Which of 14 crystals of space group P-3m1 has a maximum zone-centre phonon frequency without LO shift of 204.2 cm⁻¹, within 10.0 cm⁻¹? To answer this, candidates are calculated one after another using rVV10 in the unnamed code. Earlier calculations give the following values of volume per atom for the candidates.

```
candidate,volume per atom (Å³)
HgGe2Br6,30.101
V2Ge2Te5,27.185
CrTe2,26.666
Ga2Ge2O5,12.203
Ge2Bi2Te5,33.093
CrSe2,20.866
InBN2,13.877
CrS2,17.689
Ga2CCl2,16.653
TaSnSe2S2,23.179
CdGe2Cl6,25.745
Sr2Bi2Te5,38.199
GeBi2Sb2Te7,33.963
In2Ge2Te5,30.798
```

Among crystals of space group P-3m1, a larger volume per atom has mostly gone with a lower maximum zone-centre phonon frequency without LO shift in earlier results. This trend is used to choose which candidate to try.

A first calculation, for Sr2Bi2Te5, returns 131.2 cm⁻¹. The value falls short of the target, so the next candidate should have a smaller volume per atom. GeBi2Sb2Te7, at 33.963 Å³, gives 154.2 cm⁻¹. A straight line through the two most recent results gives an estimated volume per atom of 24.754 Å³ for the target. CdGe2Cl6, whose volume per atom of 25.745 Å³ is the nearest available, gives 254.0 cm⁻¹. Drawing a straight line through the two latest results gives a volume per atom of about 29.846 Å³. HgGe2Br6, with 30.101 Å³, is the nearest of those remaining and gives 200.6 cm⁻¹. The result is within tolerance of the target, which identifies this as the crystal sought.